Finding the biaxial strain in the (001) plane that gives Pd (fcc) a chosen density

At which biaxial strain in the (001) plane does the density of Pd (fcc) come to 12.140 g/cm³, within 0.010 g/cm³? Calculations with PBEsol in the unnamed code answer this. Runs are available only at the following settings: -3, -2, -1 and 0 %.

The search starts at -3 %, which gives 12.334 g/cm³. The value so far is too high. Since stretching a crystal usually lowers its density, the next setting to try is -2 %, and it gives 12.267 g/cm³. A straight line through the last two runs reaches the target at about -0.1 %. The nearest available setting is 0 %, which gives 12.136 g/cm³. This result is close enough to the target of 12.140 g/cm³, and the search stops after three runs.